# Tuning the maximum zone-centre vibration frequency of SiC (zinc blende) by varying the share of Si replaced by Ge

In this example, the share of Si replaced by Ge is sought at which the maximum zone-centre vibration frequency of SiC (zinc blende) reaches 819.2 cm⁻¹, within 4.0 cm⁻¹. The question is answered by calculations with r2SCAN in VASP 6.6.1. For this question, the settings at which runs can be carried out are 0, 25, 50, 75 and 100 %, and no others.

A value of 790.5 cm⁻¹ is found in the first run, which is made at 75 %. So far the value is too low. One run is not enough to show which way to go, so the calculation is repeated at 25 %, giving 819.3 cm⁻¹. The required accuracy has been reached, and the search is finished with two runs.